Sought: the strain along [11-20] under uniaxial stress that brings the volume per atom of Sb2TeSe2 (R-3m) to 28.87 Å³, within 0.02 Å³. Each run uses r2SCAN+D3(BJ) in the unnamed plane-wave code. The choice is limited to -2, -1, 0, +1 and +2 %, since calculations are possible at these settings and at no others.

At +2 %, the first calculation gives 28.96 Å³.
It is known that stretching a crystal usually gives it more volume. Because the current value is too high, the next run used 0 % and obtained 28.79 Å³.
A straight line through the last two runs reaches the target at about +0.9 %. The nearest available setting, +1 %, gives 28.88 Å³.
Since the result is within the tolerance, the search ends.